A target electron affinity among films that contain zinc

The task is to find, among 12 films that contain zinc, a crystal with an electron affinity of 3.75 eV, to within 0.04 eV. Each candidate is calculated separately with PBE in the unnamed plane-wave code.

Earlier calculations give the band gap of each candidate. The table below lists these values.

\begin{tabular}{lrrr}
\hline
candidate & crystal structure & film & band gap (eV) \\
\hline
Mg2ZnSi3N6(010) & Cm & 9.2 Å & 1.39 \\
Ba2ZnMoO6(110) & Fm-3m & 8.7 Å & 1.63 \\
MnZn4Se5(11-20) & R3m & 6.1 Å & 0.64 \\
Zn2SeS(11-20) & P3m1 & 7.9 Å & 2.25 \\
MgZn3Se2S2(11-20) & P3m1 & 4.0 Å & 2.86 \\
Mg2ZnO3(010) & Immm & 8.6 Å & 2.40 \\
Zn2Cd2Te3Se(11-20) & R3m & 8.9 Å & 1.42 \\
MgZn3O4(11-20) & P3m1 & 4.9 Å & 1.87 \\
MgZn3Cd2O6(10-10) & P31m & 5.1 Å & 1.42 \\
ZnCd4Te5(100) & Imm2 & 6.9 Å & 1.51 \\
CaZn2Sb2(10-11) & – & 14 Å, Zn at the surface & 0.34 \\
ZnCdTe2(11-20) & P3m1 & 6.8 Å & 1.91 \\
\hline
\end{tabular}

Among films that contain zinc, a larger band gap has mostly gone with a smaller electron affinity in earlier results. This helps us decide which candidate to try.

We start the search with MgZn3Se2S2(11-20) and obtain 3.28 eV.

The result falls short of the target. So we look for a smaller band gap and take Zn2SeS(11-20), with 2.25 eV. Its result is 3.73 eV.

This crystal meets the target of 3.75 eV. The search took two runs.